## A crystal with a target maximum zone-centre phonon frequency without LO shift among crystals that contain niobium

This section asks which of 13 crystals that contain niobium reaches a maximum zone-centre phonon frequency without LO shift of 302.2 cm⁻¹, to within 20.0 cm⁻¹. Candidates are calculated one by one with PBEsol in VASP.

The volume per atom of each candidate is known from earlier calculations. The following table lists these values.

| candidate | volume per atom (Å³) |
|---|---|
| NbAu3Se4 (P-43m) | 26.888 |
| TaNbW2 (P2/m) | 16.467 |
| NbRu2 (cubic Laves) | 15.146 |
| NbSi3C4 (R3m) | 11.251 |
| NbWMo2 (Heusler) | 15.869 |
| NbSi2 (I4/mmm) | 14.472 |
| Sr2ScNbO6 (Pmm2) | 13.236 |
| HfNb2CN2 (I4/mmm) | 10.998 |
| YNbO4 (Cmmm) | 13.076 |
| Ba2NbInO6 (Fm-3m) | 14.132 |
| Nb3Pt (Pm-3n) | 16.855 |
| TaNbMo2 (Cmmm) | 16.324 |
| NbPb2O4 (I4/mmm) | 14.850 |

The choice of candidates rests on earlier results for crystals that contain niobium. In these, the maximum zone-centre phonon frequency without LO shift is mostly lower where the volume per atom is larger. The first candidate, YNbO4, gives 784.4 cm⁻¹. The result is above the target. The next candidate, Nb3Pt, has a larger volume per atom of 16.855 Å³ and gives 271.6 cm⁻¹. A straight line through the last two points indicates a volume per atom of about 16.629 Å³, and TaNbW2, whose volume per atom of 16.467 Å³ is the nearest among the rest, returns 248.6 cm⁻¹. With TaNbW2, the search moved away from the target despite the rule of thumb. The volume per atom is only part of the picture. Since the result is too low, NbWMo2 is chosen next for its smaller volume per atom of 15.869 Å³. It yields 250.8 cm⁻¹. A result that is too low calls for a smaller volume per atom. The candidate NbPb2O4 has 14.850 Å³. It yields 544.9 cm⁻¹. Line through the last two results: volume per atom ≈ 15.691 Å³. Nearest candidate left is NbRu2 at 15.146 Å³. It gives 311.0 cm⁻¹. This value is within the tolerance. The search thus ends after six runs with this crystal.